Which of 8 crystals that contain nitrogen has a band gap of 3.1 eV, within 0.1 eV? To find out, we calculate the band gap for one candidate after another with PBE in Quantum ESPRESSO. The crystal structures used here had been relaxed beforehand with PBEsol. Each candidate's mean atomic mass is known in advance, as shown in the following table.

\begin{tabular}{lr}
\hline
candidate & mean atomic mass (u) \\
\hline
ZrHf4CN4 (R3m) & 87.32 \\
La3Ti2N3O4 (I-4m2) & 51.54 \\
HfTi3C2N2 (Pmm2) & 46.77 \\
Al3B2N5 (R3m) & 17.26 \\
Hf4C3N (R-3m) & 95.50 \\
Zr3Si3N8 (Pm) & 33.57 \\
Hf3Mo2N5 (R-3m) & 79.74 \\
Sc4AlGaN6 (Cmmm) & 30.05 \\
\hline
\end{tabular}

To pick candidates, we rely on what earlier results for crystals that contain nitrogen show: those with a higher mean atomic mass mostly have a smaller band gap.

A first calculation for ZrHf4CN4 gives a band gap of 0.0 eV.

Below target. The next choice is Al3B2N5, with a lower mean atomic mass of 17.26 u. Its result is 3.1 eV.

This is the crystal we were looking for, so the search ends here, after two runs.